Calculations at the MACE-MPA-0 level with MACE were used to find the biaxial strain in the (0001) plane for which the mean nearest-neighbour distance of YSc2In2N5 (R-3m) equals 2.3288 Å to within 0.0008 Å. Only the settings -1.5, -1, -0.5 and 0 % could be sampled in the calculations.

The first calculation, performed at -1 %, yielded 2.3178 Å. The value obtained so far was too low. Since stretching a crystal usually moves its atoms apart, the search moved to -0.5 %, which gave 2.3234 Å.

The target is reached at about -0.02 % according to a straight line through the last two results. At 0 %, the closest available setting, 2.3290 Å was found. The target of 2.3288 Å is thus met within the tolerance, and the search was concluded after three runs.